## Search among crystals of space group P-6m2 that contain selenium for a target density

The aim was to find which of 16 crystals of space group P-6m2 that contain selenium had a density of 4.3 g/cm³, within 0.3 g/cm³. The density was calculated for one candidate at a time with PBEsol in the unnamed plane-wave code.

The mean atomic mass was available for all candidates before the search and is shown in the following table.

| candidate | mean atomic mass (u) |
|---|---|
| V2SeS | 53 |
| Nb4SeS3 | 68 |
| Pt2SeS | 125 |
| Mn2TeSe | 79 |
| Pb4Se3S | 137 |
| Ti2SeS | 52 |
| Pb6TeSe5 | 147 |
| TaPbSe2 | 137 |
| Na2LiCuSe2 | 46 |
| Ni2SeS | 57 |
| Ta2SeS | 118 |
| Pd2TeSe | 105 |
| Pb6SeS5 | 124 |
| Nb4Se3S | 80 |
| Co2SeS | 57 |
| Cu2SeS | 60 |

Candidates were chosen using a trend seen in earlier results for crystals of space group P-6m2 that contain selenium, where a higher mean atomic mass mostly came with a higher density.

1. Cu2SeS was taken as the first candidate. Its density was 6.5 g/cm³.
2. The result was above the target, and the next candidate was chosen with a lower mean atomic mass. This was Na2LiCuSe2 (46 u), which gave 3.9 g/cm³.
3. From the last two results, a straight line pointed to a mean atomic mass of about 48 u. The remaining crystal closest to this was Ti2SeS, with 52 u. Its result was 5.6 g/cm³.

The search closed without a result. From the values obtained and the rule that guided the choice of candidates, the mean atomic mass sought lay between 46 u and 52 u. Of the candidates still untried, none fell between these limits. Among the crystals computed, Na2LiCuSe2 was closest, at 3.9 g/cm³.